Target for Pd3Bi2Se2 (C2/m): a density of 8.717 g/cm³, within 0.070 g/cm³. I change the share of Bi replaced by Sb and calculate each setting with RPBE in SIESTA 5.4.2. Runs are possible at 0, 25, 50, 75 and 100 % and at no other setting.

At 100 % the result is 7.684 g/cm³. My starting point was already at the end of the range, and the result there was too low. That leaves only one direction to go, so the next run was 50 %, which gave 8.421 g/cm³. Drawing a straight line through the last two points puts the target near 30 %. At 25 %, the nearest available, the result is 8.728 g/cm³. Close enough to 8.717 g/cm³. Search done.